## Finding the biaxial strain in the (001) plane that gives Ti2AlCu (Pmmm) a chosen volume per atom

We want the biaxial strain in the (001) plane at which Ti2AlCu (Pmmm) has a volume per atom of 15.104 Å³. A deviation of up to 0.030 Å³ is acceptable. The calculations use PET-OMat-S in UPET. Runs are available only at -1.5, 0, +1.5 and +3 %.

We begin at +1.5 %. The result is 15.476 Å³. So far the value is too high. We know that stretching a crystal usually gives it more volume. The search therefore moves to 0 %. The result is 15.201 Å³. The last step helped but fell short. Going on to -1.5 % gives 15.091 Å³. That result is close enough to the target of 15.104 Å³. The search stops here.